The task is to find, among 9 crystals that contain germanium, one with a formation energy of -2.341 eV/atom, within 0.100 eV/atom. Candidates are calculated one by one with PBEsol in VASP. The table lists the mean nearest-neighbour distance of each candidate. The values come from earlier calculations.

\begin{tabular}{lr}
\hline
candidate & mean nearest-neighbour distance (Å) \\
\hline
Si8Ge3C (Pm) & 2.23 \\
ZrHfGe2O6 (P4/mmm) & 2.20 \\
YGe3H3O6 (R3m) & 1.42 \\
CoNi2Si2Ge (Pm) & 2.33 \\
ZnGeO3 (R32) & 1.93 \\
Al2Ga2GeO8 (Cm) & 1.83 \\
W2MoSiGe5 (C2) & 2.61 \\
HfTiGe2O8 (Pmm2) & 1.88 \\
Si2GeC2 (R3m) & 1.96 \\
\hline
\end{tabular}

The choice rests on earlier results for crystals that contain germanium. In these, the mean nearest-neighbour distance and the formation energy mostly rise together.

1. For ZnGeO3, the first candidate, the calculation gives -1.626 eV/atom.
2. Too high. Next comes a crystal with a smaller mean nearest-neighbour distance, Al2Ga2GeO8 (1.83 Å). Result: -2.365 eV/atom.

This is the crystal that was sought.